The share of Pb replaced by Sn needed for a given transverse speed of sound of PbS (rock salt)

The aim is to find the share of Pb replaced by Sn that brings the transverse speed of sound of PbS (rock salt) to 1.81 km/s, to within 0.01 km/s. Each run is a calculation with SevenNet-0 in SevenNet. Calculations are available only at 0, 25, 50 and 75 %.

A first run at 50 % yields 1.85 km/s.

As the value exceeds the target and the direction is not yet known, the next run is at 75 %. It gives 1.90 km/s.

On a straight line through the last two runs, the target falls at roughly 30 %. The next run is therefore at 25 %, which gives 1.81 km/s.

Since the value is now within the tolerance, no further runs are needed. The search took three runs in all.